This section finds the strain along [11-20] under uniaxial stress at which GaIn3Se3S (P3m1) has a minimum direct gap of 0.35 eV, within 0.01 eV. The runs use PBE+D3(BJ) in VASP 6.6.1. The available runs are limited to 0, +0.8, +1.6 and +2.4 %.

At 0 %, the first run gives 0.41 eV. Too high a result at the end of the range leaves only one direction open. The first run gave such a result. The next run therefore uses +1.6 %. It yields 0.31 eV. By a linear estimate from the last two runs, the target lies at about +0.96 %. The next run is at +0.8 %, the closest setting. It gives 0.35 eV. That is within the tolerance, so no further run is needed.